## Tuning the biaxial strain in the (10-10) plane to reach a chosen in-plane stress in LiTaO3 (R3c)

Which biaxial strain in the (10-10) plane brings the in-plane stress of LiTaO3 (R3c) to −3.320 GPa? We accept anything within 0.500 GPa. To find out, we run PBEsol in the unnamed plane-wave code. Nothing between the listed points is computed. The available settings are -1.6, -0.8, +0.8 and +1.6 %.

First try: −0.8 %. That gives −2.393 GPa. Right now we are too high. From physics, more stretching needs more tensile stress. So the next run should use −1.6 %. That run gives −4.850 GPa. The search ends without a match. The results for −1.6 % and −0.8 % lie on either side of −3.320 GPa. These settings are neighbours, and neither is within the tolerance. −0.8 % is closest, with −2.393 GPa. Between them, a straight line crosses the target at about −1.10 %.